## Setting the density of Sn3As4 (P-43m) by pressure

For Sn3As4 (P-43m), the pressure is sought that brings the density to 5.76 g/cm³, within 0.02 g/cm³, using r2SCAN calculations in VASP. No setting other than 0, 1, 2 and 3 GPa can be run.

The first run, at 0 GPa, gives 5.53 g/cm³. The current value is too low, and pressure raises the density. This points to 2 GPa as the next setting. It gives 5.77 g/cm³. This is within the tolerance, so the search ends. Exactly 5.76 g/cm³ would follow at about 1.92 GPa, by interpolation between the runs.